**Search among crystals that contain scandium for a target effective electron mass**

Which of 13 crystals that contain scandium has an effective electron mass of 2.231 mₑ, within 0.010 mₑ? The effective electron mass is calculated with PBEsol in Quantum ESPRESSO 7.5, one candidate at a time. Earlier calculations give the minimum direct gap of each candidate, listed below.

```
candidate,structure,minimum direct gap (eV)
ScGa2InN4,P2/m,0.950
Sc2AlInN4,P3m1,1.724
Ca2ScSbO6,P4/mmm,1.625
YSc4InN6,Pm,0.466
ScAl3Ga4N8,Pm,2.717
YSc3In2N6,C2/m,0.657
Sc5Al3N8,R-3m,1.469
YSc2InN4,P4mm,0.325
ScAl2GaO6,Cm,3.787
Sc2HfSiO7,Cm,4.700
ScAl2Ga3N6,P-4m2,2.480
Sc3AlBN5,Cm,1.124
YScGaN3,Cmmm,0.511
```

Among crystals that contain scandium, a larger minimum direct gap has mostly gone with a larger effective electron mass in earlier results. The choice of the next candidate relies on this, within crystals that contain scandium only. The search begins with ScAl2Ga3N6, whose effective electron mass comes out at 0.279 mₑ. Below target, so a larger minimum direct gap is needed. Sc2HfSiO7, at 4.700 eV, gives 2.238 mₑ. This matches the target of 2.231 mₑ within the tolerance, so the crystal is the one looked for.